### Screening films that contain zirconium by ionisation energy

The question is which of 11 films that contain zirconium reaches an ionisation energy of 6.07 eV, within 0.20 eV. I compute the candidates one by one with PBEsol in Quantum ESPRESSO.

I list below the band gap of each candidate, as known from earlier calculations.

| candidate | crystal structure | film | band gap (eV) |
|---|---|---|---|
| Zr4HfO10(101) | I4/m | 8.5 Å | 3.909 |
| ZrHfO4(001) | P2/c | 7.9 Å | 3.479 |
| Li2ZrF6(10-10) | P-31m | 8.6 Å | 6.853 |
| Cs2ZrI6(111) | Fm-3m | 20.0 Å | 1.738 |
| ZrGeO4(100) | Cmmm | 6.5 Å | 1.767 |
| Zr2HfS6(0001) | P-3m1 | 8.7 Å | 0.394 |
| ZrSiC2(10-10) | P6_3mc | 14.2 Å | 0.241 |
| ZrTiPb2O6(010) | Amm2 | 8.0 Å | 2.705 |
| ZrGeTe4(110) | Cmc2_1 | 7.7 Å | 0.570 |
| ZrSnS4(110) | – | 8 Å, S at the surface | 0.885 |
| Ca2ZrGeB2P2(100) | – | 8 Å, Zr at the surface | 0.256 |

For films that contain zirconium, a larger band gap has mostly gone with a higher ionisation energy in earlier results, and this guided my choice. My first calculation is for ZrSiC2(10-10) and gives 3.25 eV. To bring the value up, I pick ZrHfO4(001), with a larger band gap (3.479 eV), and get 5.98 eV. This is the crystal I was looking for.